Goal: among 13 crystals of space group Cm, find one whose minimum optical phonon frequency is 89 cm⁻¹, allowing 3 cm⁻¹ either way. We run SevenNet-l3i5+D3(BJ) in SevenNet 0.13.0 for one candidate at a time.

The table below lists the bulk modulus for each candidate, as found in earlier calculations.

```
candidate	bulk modulus (GPa)
Zn3CdHg2Se6	54.2
Sc2AlGaSe6	51.7
Bi2Sb4Te8Se	37.7
GaIn5Se6	28.9
AlGa2As3N6	94.2
Bi2Sb2Te5S	36.1
AlInO3	113.2
Ga3In5Te3Se5	24.6
AlInS3	62.2
Sc3AlInN5	208.6
AlInSe3	51.3
GeSnBi4Te8	44.8
Zn7HgSe2S6	68.8
```

Earlier results for crystals of space group Cm show that those with a higher bulk modulus mostly have a higher minimum optical phonon frequency. We use that to pick the next candidate.

1. We start with AlInSe3, which gives 34 cm⁻¹.
2. That is too low, so we pick a crystal with a higher bulk modulus next: AlInO3, whose bulk modulus is 113.2 GPa. It gives 91 cm⁻¹.

The result falls inside the tolerance, so this crystal is the one we were after.